## Shear strain between [100] and [001] as a control on the minimum direct gap of SiGe5N8 (I-4)

Using PBE in the unnamed code, we look for the shear strain between [100] and [001] that brings the minimum direct gap of SiGe5N8 (I-4) to 1.86 eV, allowing a tolerance of 0.01 eV. No settings other than 0, +2.25, +4.5 and +6.75 % were considered in the runs.

Starting at +2.25 %, the result is 1.96 eV. The value lies above the target. Since one run alone cannot show the direction, we try +4.5 % next and obtain 1.86 eV. This meets the target of 1.86 eV within the tolerance, which concludes the search after two runs.